Exercise: at which strain along [111] under uniaxial stress does the minimum optical phonon frequency of CoSi2 (fluorite) reach 331.1 cm⁻¹, within 0.2 cm⁻¹? We answer this with calculations using PET-OMAD-S in UPET. Only the following settings can be computed: -0.5, 0, +0.5 and +1 %.

Start with 0 %. The calculation returns 330.6 cm⁻¹.

The value falls short of the target. A second point is needed to see the trend. At −0.5 % we get 331.2 cm⁻¹. The target of 331.1 cm⁻¹ is reached within the tolerance. The search ends after two runs.